At which share of Mg replaced by Zn does the static permittivity of MgF2 (rutile) come to 7.1, within 0.1? Calculations with PBEsol in VASP 6.6.1 answer this. Runs are available only at the following settings: 0, 25, 50, 75 and 100 %.

A first run at 0 % yields 5.3.

Since the first value, taken at one end of the available settings, was too low, the remaining candidates all lie on a single side. Next comes 50 %, and it gives 6.5.

The last two runs, joined by a straight line, give an estimate of about 75 %. The next run therefore goes to 75 %, the nearest available setting, giving 7.1.

That falls within the tolerance, which completes the search in three runs.

For reference, here are all the runs described above, in the order they were carried out.

```
share replaced (%),static relative permittivity
0,5.3
50,6.5
75,7.1
```